At which thickness of a film with (10-10) faces does the surface energy of MnNi (R-3m) come to 2.323 J/m², within 0.005 J/m²? This is determined here with PET-OMat-S calculations carried out in UPET. For this question, the available settings are 3.5, 4.9, 6.3 and 7.7 Å. Runs at any setting in between cannot be made.

At 3.5 Å, the first run gives a value of 2.357 J/m². With the first run at an extreme setting and its value too high, all remaining choices lay on one side. Of these, 4.9 Å was taken next. Its result was 2.324 J/m². This is close enough to the target to end the search, which took two runs in total.